# Crystals that contain titanium screened by Young's modulus

Calculations with MACE-MPA-0 in MACE 0.3.16 are used to find which of 11 crystals that contain titanium has a Young's modulus of 220.4 GPa. Candidates are taken one by one, and a deviation of up to 10.0 GPa is accepted. The table below gives the volume per atom of every candidate, taken from earlier calculations.

| candidate | structure | volume per atom (Å³) |
|---|---|---|
| Ti3PdSi4 | Pc | 14.7 |
| Mg4TiSnO8 | F-43m | 11.3 |
| TiSn3Te4S4 | C2/m | 28.5 |
| Ti2VCrC4 | C2/m | 9.2 |
| Ti2N | rutile | 12.3 |
| TiSiO4 | P-42_1m | 9.2 |
| Ti4AlInO2 | P-6m2 | 13.6 |
| TiNbAl6 | C2/m | 15.5 |
| HfTi2Nb2N5 | R3m | 10.5 |
| TiAl10W | P312 | 15.4 |
| Sr2TiRuS6 | I4/m | 20.8 |

Among crystals that contain titanium, a larger volume per atom mostly goes with a lower Young's modulus, according to earlier results. The search uses this as a guide.

The first candidate is Sr2TiRuS6. Its Young's modulus comes out as 80.7 GPa.

The result is below the target. A crystal with a smaller volume per atom is next, Ti3PdSi4 at 14.7 Å³, and it gives 103.4 GPa.

The value lies below the target, so the next candidate needs a smaller volume per atom. Ti2VCrC4, with 9.2 Å³, gives 468.6 GPa.

Joining the last two results by a straight line suggests a volume per atom of about 12.9 Å³. Ti2N, at 12.3 Å³, is the nearest remaining candidate and gives 288.6 GPa.

A straight line through the last two results puts the target at a volume per atom of about 13.5 Å³. Of the remaining candidates, Ti4AlInO2 comes nearest, with 13.6 Å³, and gives 182.4 GPa.

Given the rule of the search and the results of five runs, the wanted volume per atom should be between 12.3 Å³ and 13.6 Å³. No candidate that has not yet been tried has a value in that span, so the search ends without a match. The best result was 182.4 GPa, for Ti4AlInO2.